**Crystals that contain aluminium screened by elastic constant C12**

We look for an elastic constant C12 of 88.77 GPa, within 2.00 GPa, among 9 crystals that contain aluminium. The elastic constant C12 is calculated with r2SCAN in the unnamed plane-wave code, one candidate at a time.

First, the volume per atom of every candidate. Earlier calculations give these values:

| candidate | structure | volume per atom (Å³) |
|---|---|---|
| Al2GaN3 | P3m1 | 10.73 |
| AlW3 | Pm-3n | 15.36 |
| Al2RhRu | Heusler | 13.17 |
| AlNiAg2 | F-43m | 14.72 |
| Cr2Al | I4/mmm | 12.35 |
| AlRuO3 | cubic perovskite | 9.86 |
| AlGaO3 | R3c | 9.04 |
| AlIn2AsP2 | P3m1 | 24.76 |
| TiAl3 | I4/mmm | 15.55 |

We can lean on earlier results for crystals that contain aluminium. In those, crystals with a larger volume per atom mostly had a lower elastic constant C12. The choice follows this trend.

Our first calculation is for Cr2Al. It gives 123.00 GPa. This is too high, so we go to a crystal with a larger volume per atom. That is TiAl3, with 15.55 Å³. Its result is 92.26 GPa. That is too high. So next we pick a crystal with a larger volume per atom: AlIn2AsP2, at 24.76 Å³. It gives 45.07 GPa. So far the results point to a window. The wanted crystal should have its volume per atom between 15.55 Å³ and 24.76 Å³. That follows from the data and from the rule we searched by. But no untried candidate sits in that window, so the search closes empty. Closest so far: TiAl3, with 92.26 GPa.